At which pressure does AlRu2Mo (Heusler) have a maximum zone-centre phonon frequency without LO shift of 322.1 cm⁻¹, within 1.0 cm⁻¹? To be answered by PET-OMat-S calculations in UPET. Runs are available only at 0, 3, 6 and 9 GPa.

Start at 0 GPa. Result: 300.0 cm⁻¹. Result of the first run is below the target. That run already sat at the limit of the range, so the search can only move one way. 6 GPa gives 314.9 cm⁻¹. A line through the last two results gives about 8.9 GPa. Nearest setting is 9 GPa, result 321.8 cm⁻¹. The result is close enough to 322.1 cm⁻¹. Search ends.

The runs so far are listed below in chronological order.

\begin{tabular}{lr}
\hline
pressure (GPa) & max. phonon at Γ, no LO shift (cm⁻¹) \\
\hline
0 & 300.0 \\
6 & 314.9 \\
9 & 321.8 \\
\hline
\end{tabular}